**Finding the biaxial strain in the (10-10) plane at which LiAsF6 (R-3) reaches a target volume per atom**

The goal is a volume per atom of 13.104 Å³ for LiAsF6 (R-3), within 0.040 Å³, by adjusting the biaxial strain in the (10-10) plane. The runs below were done with PBE in VASP. Runs can be set up at 0, +1, +2 and +3 %, but not at any setting other than these.

I started at 0 %, which gives 12.800 Å³.

Here it helps to recall that stretching a crystal usually gives it more volume. The value is currently too low, so the next run uses +1 % and gives 13.023 Å³.

The result moved toward the target but did not reach it. A run further along, at +3 %, gives 13.447 Å³.

Going between +1 % and +3 %, where the target must lie, the run at +2 % gives 13.231 Å³.

The neighbouring settings +1 % and +2 % give results on either side of 13.104 Å³, but both miss the tolerance, and there is nothing in between to try. The better of the two is +1 %, with 13.023 Å³. Linear interpolation between them suggests the target would be reached at about +1.4 %.